At which thickness of a film with (100) faces does the mean nearest-neighbour distance of YSc4N5 (C2/m) reach 2.178 Å, to within 0.007 Å? Calculations with PBE in Quantum ESPRESSO are used to find out. Calculations can be run only at the following settings: 4.7, 9.4, 14.1 and 18.8 Å.

We begin at 9.4 Å, which gives 2.104 Å.

This is below the target. With only one result, the direction is not yet known, so a second run at 18.8 Å is needed. It yields 2.175 Å.

This meets the target. The setting sought is 18.8 Å, where the value is 2.175 Å, and two runs were needed to find it.